Target: an electron affinity of 2.95 eV for Al2O3 (C2/m), within 0.01 eV. Setting: thickness of a film with (100) faces. Method: WC in SIESTA. We used structures relaxed with PBEsol. Calculations are available only at 5.7, 11.5, 17.2 and 22.9 Å.

A first run at 11.5 Å yields 2.77 eV.

The result is too low. To find the direction, we run at 5.7 Å and obtain 2.95 eV. The result lies within the tolerance. The search ends after two runs.